We seek, among 11 crystals of space group R3m that contain selenium, a crystal whose density is 5.331 g/cm³, to within 0.100 g/cm³. Candidates are calculated one after another with PET-OMat-S+D3(BJ) in UPET. The following table gives the known mean atomic mass of each candidate.

<table>
<tr><th>candidate</th><th>mean atomic mass (u)</th></tr>
<tr><td>MgZn4Se4S</td><td>63.4</td></tr>
<tr><td>Ga2TeSe</td><td>86.5</td></tr>
<tr><td>HfSeS</td><td>96.5</td></tr>
<tr><td>Zn3BeSeS3</td><td>47.5</td></tr>
<tr><td>GaTlTeSe</td><td>120.2</td></tr>
<tr><td>Zn5Se2S3</td><td>58.1</td></tr>
<tr><td>Cd4Te3Se</td><td>113.9</td></tr>
<tr><td>Zn2SeS</td><td>60.4</td></tr>
<tr><td>ZnSnSe2</td><td>85.5</td></tr>
<tr><td>LuAgTeSe</td><td>122.4</td></tr>
<tr><td>BiSbSeS2</td><td>94.8</td></tr>
</table>

For crystals of space group R3m that contain selenium, previous results link the two properties. A higher mean atomic mass usually comes with a higher density. This guides the choice.

1. For LuAgTeSe, the first candidate, the calculation yields 8.202 g/cm³.
2. Too high a result points to a crystal with a lower mean atomic mass. The choice is Zn2SeS, with 60.4 u. It yields 4.774 g/cm³.
3. The straight line through the previous two results points to a mean atomic mass of about 70.5 u. The nearest candidate left is MgZn4Se4S, whose mean atomic mass is 63.4 u. The result is 4.655 g/cm³.
4. For MgZn4Se4S, the value moved the wrong way. So the mean atomic mass does not decide the matter alone. The search proceeds. Since the value is too low, the next candidate should have a higher mean atomic mass. For ZnSnSe2 (85.5 u), the result is 5.287 g/cm³.

This value is close enough to the target of 5.331 g/cm³. The search among the crystals ends here.